Using PBE+D3(BJ) in VASP, we look for the biaxial strain in the (001) plane that gives CuBr2 (C2/m) an in-plane stress of 0.4 GPa, within 0.1 GPa. For this question the available settings are -1.6, -0.8, +0.8 and +1.6 %, and the answer must be drawn from among them.

A first calculation at +1.6 % yields 0.8 GPa. The value so far is too high. Since more stretching needs more tensile stress, the next setting lies on the side that corrects this, and it is +0.8 %. It gives 0.4 GPa. This lies within the tolerance of the target, so the search ends after two runs.